### Screening of crystals that contain indium for a set minimum direct gap

Here, 11 crystals that contain indium are candidates, and the task is to find one whose minimum direct gap is 0.68 eV, within 0.07 eV. Minimum direct gap is calculated for each in turn with r2SCAN in VASP. All calculations start from structures relaxed with PBEsol. The mean atomic mass of each candidate is already known and is listed below.

<table>
<tr><th>candidate</th><th>structure</th><th>mean atomic mass (u)</th></tr>
<tr><td>ScGa2InO6</td><td>P3m1</td><td>40</td></tr>
<tr><td>AlIn4As5</td><td>I-4m2</td><td>86</td></tr>
<tr><td>ScIn2Cu3O6</td><td>C2/m</td><td>47</td></tr>
<tr><td>InSbTe2S</td><td>Pm</td><td>105</td></tr>
<tr><td>AlIn3N4</td><td>P3m1</td><td>53</td></tr>
<tr><td>YAlInN3</td><td>I4mm</td><td>45</td></tr>
<tr><td>YAlInN3</td><td>P3m1</td><td>45</td></tr>
<tr><td>Y2ScInN4</td><td>P2/m</td><td>49</td></tr>
<tr><td>ScInN2</td><td>P2/m</td><td>47</td></tr>
<tr><td>GaInBN3</td><td>Cm</td><td>40</td></tr>
<tr><td>Sc2GaInB2N6</td><td>C2</td><td>32</td></tr>
</table>

Guiding the choice here is a trend from earlier results for crystals that contain indium, in which a higher mean atomic mass mostly comes with a smaller minimum direct gap. ScIn2Cu3O6 is the first candidate. Its minimum direct gap is 1.79 eV. AlIn4As5 follows, as its mean atomic mass of 86 u is higher and the last result was too high. The result is 0.52 eV. AlIn3N4 follows, as its mean atomic mass of 53 u is lower and the last result was too low. The result is 0.63 eV. This matches the target of 0.68 eV within the tolerance, and after three runs the crystal sought has been found.